## Finding a crystal with a given change in volume per atom among tantalum-doped crystals

Calculations with r2SCAN in the unnamed code are used to search 12 tantalum-doped crystals. The target is a change in volume per atom of -0.594 %, with a tolerance of 0.070 %. One candidate is calculated at a time.

Each candidate's distance to the site's neighbours is available from earlier calculations. These values appear in the table that follows.

| candidate | crystal structure | defect | mean distance to neighbours (Å) |
|---|---|---|---|
| InN | wurtzite | Ta-doped, cell of 36 atoms | 1.9660 |
| ZrTe | WC type | Ta-doped, cell of 36 atoms | 2.8765 |
| Cu2ZnSnS4 | I-42m | Ta-doped, cell of 32 atoms | 2.3376 |
| ThSc3As4 | Pm-3m | Ta-doped, cell of 32 atoms | 2.6661 |
| Zr3HfO8 | I-42m | Ta-doped, cell of 48 atoms | 1.9988 |
| SnO2 | P4_2/mnm | Ta-doped, cell of 24 atoms | 2.0142 |
| SrMoO4 | I4_1/a | Ta-doped, cell of 24 atoms | 1.8615 |
| CaMoO4 | I4_1/a | Ta-doped, cell of 48 atoms | 1.8650 |
| LaSbO4 | Pbcn | Ta-doped, cell of 48 atoms | 2.0021 |
| ScCu | CsCl type | Ta-doped, cell of 32 atoms | 2.6547 |
| ZnS | zinc blende | Ta-doped, cell of 54 atoms | 2.4133 |
| Hf5N4 | R-3m | Ta-doped, cell of 36 atoms | 2.2736 |

The choice is guided by a trend. For tantalum-doped crystals, those with a larger distance to the site's neighbours mostly show a smaller change in volume per atom.

The search starts with Ta-doped InN, which gives 0.612 %. Too high. We move to a larger distance to the site's neighbours and select Ta-doped Hf5N4, with 2.2736 Å. There the value is -0.507 %. A straight line through the last two results puts the target at a distance to the site's neighbours of about 2.2975 Å. Of the remaining candidates, Ta-doped Cu2ZnSnS4 comes nearest, at 2.3376 Å. It gives -0.552 %. With this result the target is met. The search ends here.